**A target ionisation energy sought across films that contain gallium**

The question considered is which of 8 films that contain gallium reaches an ionisation energy of 5.20 eV, with a tolerance of 0.04 eV. The ionisation energy is computed candidate by candidate, with WC in SIESTA.

Each candidate's band gap has already been calculated. The values are given in the table below.

```json
[
  {"candidate": "GaAs(110)", "crystal structure": "zinc blende", "film": "12.1 Å", "band gap (eV)": 0.960},
  {"candidate": "GaCuSe2(110)", "crystal structure": "I-42d", "film": "7.9 Å", "band gap (eV)": 1.235},
  {"candidate": "GaInAsP(11-20)", "crystal structure": "R3m", "film": "4.0 Å", "band gap (eV)": 1.735},
  {"candidate": "Ga2Se3(10-11)", "crystal structure": "R-3c", "film": "8.0 Å", "band gap (eV)": 0.765},
  {"candidate": "GaBi(110)", "crystal structure": "zinc blende", "film": "4.6 Å", "band gap (eV)": 0.688},
  {"candidate": "GaIn2P3(100)", "crystal structure": "I-4m2", "film": "4.0 Å", "band gap (eV)": 1.531},
  {"candidate": "Y3GaO6(0001)", "crystal structure": "–", "film": "10 Å, Ga at the surface", "band gap (eV)": 3.871},
  {"candidate": "AlGaInN3(100)", "crystal structure": "–", "film": "10 Å, Ga at the surface", "band gap (eV)": 1.099}
]
```

Earlier results for films that contain gallium show that those with a larger band gap mostly have a higher ionisation energy. This guides the choice of the next candidate.

For GaInAsP(11-20), the first crystal calculated, the ionisation energy is 5.28 eV. To bring the result down, a crystal with a smaller band gap is chosen, namely GaIn2P3(100) at 1.531 eV, and it yields 5.23 eV. As the result falls within the tolerance, this crystal is the one the search was for.